My question here is simple: what pressure brings the isotopically pure lattice thermal conductivity at 300 K of GeC (wurtzite) to 874.11 W/(m K), give or take 4.00 W/(m K)? To find out, I ran PBEsol calculations in GPAW. Only the following settings could be computed: 0, 1.5, 3 and 4.5 GPa.

I started at 0 GPa and got 844.19 W/(m K).
Because I had started at an extreme setting and fallen short, there was only one direction left to go. I moved to 1.5 GPa and obtained 871.32 W/(m K).
That result lies within the tolerance, so two runs were all it took.